The aim is a strain normal to the plane of 0.40 % for Y2C3N6 (C2/m), within 0.08 %. The biaxial strain in the (001) plane required is searched for with LC-ωPBE in the unnamed plane-wave code. No settings other than -2.4, -1.2, +1.2 and +2.4 % were considered in the runs.

At −2.4 %, the first run yields 0.87 %.
So far the value is too high. +1.2 % is tried next, since a crystal that is stretched in a plane usually gets thinner across it. It gives −0.40 %.
A linear estimate from the last two runs places the target at about −1.1 %, so the nearest available setting, −1.2 %, is used. It gives 0.43 %.
With this, the tolerance is satisfied. In total, three runs were made.